We want to find the biaxial strain in the (100) plane at which Ta3VO10 (Pm) has a volume per atom of 13.22 Å³, within 0.03 Å³. To find it, we use calculations with r2SCAN, carried out in the unnamed code. Calculations are available only at the following settings: -1.5, -0.75, 0, +0.75 and +1.5 %.

We start at 0 % and obtain 13.37 Å³.

The value so far is too high. Since stretching a crystal usually gives it more volume, the next setting should lie on the side this indicates, so we try -0.75 %. It gives 13.24 Å³.

That is close enough to 13.22 Å³, and the search stops after two runs.